Lattice parameter a of MgSe (rock salt) as a function of share of Se replaced by Te

Calculations with PBEsol, performed in the unnamed code, are used to determine the share of Se replaced by Te at which MgSe (rock salt) attains a lattice parameter a of 5.8025 Å, within 0.0100 Å. Runs are restricted to the settings 0, 16.7, 66.7, 83.3 and 100 %.

At 83.3 %, the first run yields 5.8338 Å. The result exceeds the target, but one run does not indicate the direction of change. A second run at 66.7 % gives 5.7612 Å. No setting was found. The results for 66.7 % and 83.3 % enclose the target of 5.8025 Å without either lying within the tolerance. A straight line between them meets the target at about 76 %. Of the two, 83.3 % gives the nearer value, 5.8338 Å.